### Locating a prescribed surface energy within a set of films with (001) faces that contain oxygen

The question is which of 12 films with (001) faces that contain oxygen has a surface energy of 1.0 J/m², to within 0.1 J/m². Candidates are calculated one after the other with rigid-ion Morse in LAMMPS. The mean nearest-neighbour distance of every candidate is known from earlier calculations. The following table collects these values.

| candidate | crystal structure | film | mean nearest-neighbour distance (Å) |
|---|---|---|---|
| GeSnO4(001) | P-42_1m | 12.2 Å | 1.888 |
| MnO(001) | rock salt | 6.7 Å | 2.218 |
| SrZrO3(001) | Pnma | 8.6 Å | 2.152 |
| MgO(001) | Pm-3n | 3.8 Å | 1.949 |
| ZnGeO3(001) | Pnma | 10.0 Å | 1.886 |
| ZnSnO3(001) | C2/m | 18.0 Å | 1.959 |
| Sc2SnO5(001) | Cmcm | 15.7 Å | 2.014 |
| BaO(001) | rock salt | 11.2 Å | 2.751 |
| SrO(001) | rock salt | 7.8 Å | 2.573 |
| GeO2(001) | rutile | 7.2 Å | 1.782 |
| Mg4ZnO5(001) | Immm | 14.9 Å | 2.078 |
| Mg2ZnO3(001) | Immm | 17.9 Å | 2.075 |

Earlier results for films with (001) faces that contain oxygen show that the mean nearest-neighbour distance and the surface energy mostly move in opposite directions. This trend guides the choice of candidates.

1. First, SrZrO3(001) is examined. Its surface energy is 1.9 J/m².
2. This result is too high. A crystal with a larger mean nearest-neighbour distance is taken next. This is SrO(001), with a mean nearest-neighbour distance of 2.573 Å, and it gives 0.6 J/m².
3. Since the result is too low, a candidate with a smaller mean nearest-neighbour distance is chosen. MnO(001) has a mean nearest-neighbour distance of 2.218 Å and gives 1.0 J/m².

This crystal is therefore the one sought, and the search ends.